Search for the pressure that gives AlCuI3Br (Cm) a target lattice parameter b

At which pressure does the lattice parameter b of AlCuI3Br (Cm) come to 3.8255 Å, within 0.0020 Å? Calculations with LDA, run in CP2K, are used to answer this. Runs can be performed at the following settings only: 0, 0.5, 1 and 1.5 GPa.

A first run at 0 GPa gives 3.8593 Å. So far the result is too high. It is known that pressure usually shortens the lattice parameters. The next setting was therefore 1 GPa, which gave 3.8359 Å.

A linear estimate from the last two runs puts the target near 1.44 GPa. The closest setting available is 1.5 GPa, which gives 3.8251 Å. This is within the tolerance of the target, and the search ends.

For reference, the runs are tabulated below in the order in which they were made.

| pressure (GPa) | b (Å) |
|---|---|
| 0 | 3.8593 |
| 1 | 3.8359 |
| 1.5 | 3.8251 |